For WMoSe2S2 (P-6m2), the strain along [1-100] under uniaxial stress is sought at which the density equals 7.68 g/cm³ within a tolerance of 0.01 g/cm³. The density is calculated with GFN1-xTB using tblite. Calculations are available only at -2, -1, 0, +1 and +2 %.

A first calculation at 0 % yields 7.63 g/cm³. So far the result is too low. It is known that stretching a crystal usually lowers its density. The search therefore moves to −1 %, and the result there is 7.68 g/cm³. This is within the tolerance of the target, and the search ends here.